### Search over biaxial strain in the (001) plane for a chosen in-plane stress of Co2Pd (Immm)

We want the biaxial strain in the (001) plane at which Co2Pd (Immm) has an in-plane stress of -5.03 GPa, to within 1.00 GPa. To find it we run PBEsol in VASP at several settings. Calculations can be done at -3, -1.5, +1.5 and +3 %, and at no other setting.

Our first setting is +1.5 %. It gives 5.11 GPa. The value so far is too high. Since more stretching needs more tensile stress, the next setting to try is -3 %, which gives -11.83 GPa.

A straight line through the last two runs reaches the target at about -1.2 %. The nearest setting we can use is -1.5 %, and it gives -5.69 GPa. That is close enough to -5.03 GPa to count, so the search ends after three runs.